The question here is the pressure at which the volume per atom of ZrHfGa2P4F2 (Imm2) comes to 19.0 Å³, within 0.2 Å³. It is answered by calculations with r2SCAN in the unnamed code. Calculations can be done at 0, 2, 4, 6 and 8 GPa and at no other setting.

The first value, obtained at 8 GPa, is 15.7 Å³. It is known that pressure lowers the volume per atom. With the current value too low, the search continues at 4 GPa, which yields 18.3 Å³. The last two runs, joined by a straight line, point to about 2.9 GPa. At 2 GPa, the nearest setting available, the result is 18.7 Å³. A linear estimate from the last two runs puts the target at about 0.5 GPa. The nearest available setting, 0 GPa, gives 19.1 Å³. This agrees with 19.0 Å³ to within the tolerance, and the search is complete.

All runs described in this section are collected in the following table in the order they were carried out.

| pressure (GPa) | volume per atom (Å³) |
|---|---|
| 8 | 15.7 |
| 4 | 18.3 |
| 2 | 18.7 |
| 0 | 19.1 |